# Which of the crystals that contain strontium has the wanted volume per atom

Problem: which of 10 crystals that contain strontium has a volume per atom of 22.79 Å³, within 0.50 Å³? I calculate the volume per atom with LDA in SIESTA, one candidate at a time. The table lists the mean atomic mass, which I already have for all candidates.

| candidate | structure | mean atomic mass (u) |
|---|---|---|
| SrCaF4 | Fd-3m | 33.9 |
| SrHfBi6 | P4/mmm | 190.0 |
| SrF2 | Pnma | 41.9 |
| BaSrZnWO6 | F-43m | 57.0 |
| Sr2NbInO6 | Fm-3m | 47.9 |
| BaSrW2O8 | I-4 | 60.1 |
| SrLi2Nb2O7 | I4/mmm | 33.3 |
| SrTiO3 | cubic perovskite | 36.7 |
| Sr2TiPbO6 | P4/mmm | 52.6 |
| Sr2BrN | R-3m | 67.3 |

Earlier results for crystals that contain strontium show that those with a higher mean atomic mass mostly have a larger volume per atom. I use this to choose the next candidate. My first choice is SrF2, which gives 13.78 Å³. Since that falls short, I pick Sr2BrN, with the higher mean atomic mass of 67.3 u. Its result is 22.98 Å³. This is the crystal I was looking for, found after two runs.